## Screening films that contain gallium for a target surface energy

Calculations with PBEsol in VASP 6.6.1, one candidate at a time, look for a surface energy of 0.600 J/m² within 0.020 J/m² among 11 films that contain gallium. Known mean nearest-neighbour distances of the candidates, taken from earlier calculations, are listed below.

| candidate | crystal structure | film | mean nearest-neighbour distance (Å) |
|---|---|---|---|
| Ga2AsN(010) | Cm | 5.3 Å | 2.0238 |
| GaInAsN(11-20) | P3m1 | 3.7 Å | 2.0299 |
| GaAlSb2(010) | Cm | 11.0 Å | 2.7883 |
| GaIn2As3(100) | Imm2 | 4.2 Å | 2.4736 |
| Al2GaInP4(010) | Cm | 3.9 Å | 2.3185 |
| Ga3Sb2As(100) | I-4m2 | 10.6 Å | 2.5445 |
| Al3Ga2AsP4(010) | Cm | 3.9 Å | 2.3037 |
| Ga3As2N(100) | Imm2 | 5.6 Å | 2.0952 |
| Al2GaP2N(100) | Imm2 | 3.6 Å | 2.0754 |
| Ga2InAs2P(11-20) | P3m1 | 8.1 Å | 2.4186 |
| Al2GaN3(11-20) | P-3m1 | 7.3 Å | 1.9692 |

Previous results for films that contain gallium mostly pair a larger mean nearest-neighbour distance with a lower surface energy, and candidates are chosen accordingly.

Candidate 1 is Ga3As2N(100), with a surface energy of 0.739 J/m².

The value is above the target, so the next candidate has a larger mean nearest-neighbour distance. This is Al3Ga2AsP4(010) (2.3037 Å), which gives 0.730 J/m².

The result is too high, which points to a larger mean nearest-neighbour distance. The next candidate is therefore Al2GaInP4(010), with a mean nearest-neighbour distance of 2.3185 Å, and it gives 0.700 J/m².

Above the target, so a larger mean nearest-neighbour distance is tried next. GaIn2As3(100), at 2.4736 Å, gives 0.476 J/m².

A straight line through the last two results puts the target at a mean nearest-neighbour distance of about 2.3877 Å. Nearest among those left is Ga2InAs2P(11-20) (2.4186 Å), giving 0.583 J/m².

This crystal is the one looked for, and the search ends here.